## Searching crystals of space group R-3m for a chosen band gap

The search ran over 12 crystals of space group R-3m, looking for a band gap of 2.234 eV within 0.090 eV. Candidates were calculated one after another with HSE03 in the unnamed plane-wave code. We did not relax the structures in these runs. That had been done beforehand with PBEsol.

This was the mean atomic mass we already knew for each candidate:

| candidate | mean atomic mass (u) |
|---|---|
| CdSnTe2 | 121.6 |
| LuTlSe2 | 134.3 |
| Sc2InBN4 | 33.9 |
| CuSbTe2 | 110.1 |
| MgGeN2 | 31.2 |
| Sc2AlInN4 | 36.0 |
| Pb2SeS | 131.4 |
| Cd6As3P | 93.0 |
| Hg6As3P | 145.9 |
| NaBiS2 | 74.0 |
| GaP | 50.3 |
| ScTlSe2 | 101.8 |

The choice was guided by earlier results for crystals of space group R-3m, where those with a higher mean atomic mass mostly had a smaller band gap.

The first candidate was CdSnTe2, and its band gap came out as 0.000 eV.

With the result below the target, we chose Sc2InBN4, which had a lower mean atomic mass at 33.9 u, and got 2.242 eV.

So this was the crystal we had been looking for.